This search varies the strain along [1-100] under uniaxial stress for Pb2SeS (R-3m). The target is a volume per atom of 28.128 Å³, give or take 0.006 Å³. The calculations use PET-MAD-S 1.6 in UPET. We can run at -1.5, -1, -0.5 and 0 %. No other settings are possible.

At -0.5 %, the first run yields 28.085 Å³. The current value is too low. The next setting follows from physics, because stretching a crystal usually gives it more volume. We choose 0 %. It yields 28.127 Å³. This falls within the tolerance of the target value, 28.128 Å³. The search ends after two runs.